Goal: find the biaxial strain in the (0001) plane that brings the volume per atom of CaGaAgSb2 (P3m1) to 26.7 Å³ within 0.1 Å³, using PBEsol calculations in VASP. Only the following settings can be run: -2, -1, 0, +1 and +2 %.

At 0 % the result is 26.1 Å³. The value so far is too low. Since stretching a crystal usually gives it more volume, I moved to +2 %, which gave 26.7 Å³. The result is within tolerance of the target, so no further runs are needed. Total: two runs.